Locating a desired volume per atom among crystals that contain lead

I searched 11 crystals that contain lead for a volume per atom of 13.875 Å³ within 0.700 Å³. The volume per atom of each candidate was computed individually with PBE in VASP 6.6.1. The candidates and their known mean atomic masses are as follows.

| candidate | structure | mean atomic mass (u) |
|---|---|---|
| HfSiGePbO8 | P-1 | 51.20 |
| CuPbTe2 | P4/mmm | 131.49 |
| SnPbCl4 | Pmn2_1 | 77.95 |
| BaSn3Pb2O9 | P4/mmm | 70.12 |
| Ti2Pb4Sb2O13 | Imm2 | 65.53 |
| PtRhPb4 | I422 | 187.80 |
| Tb3Fe4Pb4 | Immm | 139.00 |
| Rh6GePb | P-6m2 | 112.16 |
| CsPbIF2 | Pmmm | 101.00 |
| SnPb4Te5 | I4/mmm | 158.55 |
| K2NiPbAs2 | Cmce | 82.32 |

In earlier results for crystals that contain lead, those with a higher mean atomic mass mostly had a larger volume per atom. I relied on this when choosing the next candidate.

I began with SnPbCl4, which gave 28.461 Å³. This is too high, so I turned to a crystal with a lower mean atomic mass: HfSiGePbO8, whose mean atomic mass is 51.20 u. It gave 11.253 Å³. A straight line through the last two results put the target at a mean atomic mass of about 55.28 u. Of the remaining candidates, Ti2Pb4Sb2O13 came nearest (65.53 u) and gave 14.005 Å³. With this result inside the tolerance, this crystal is the one sought, found after three runs.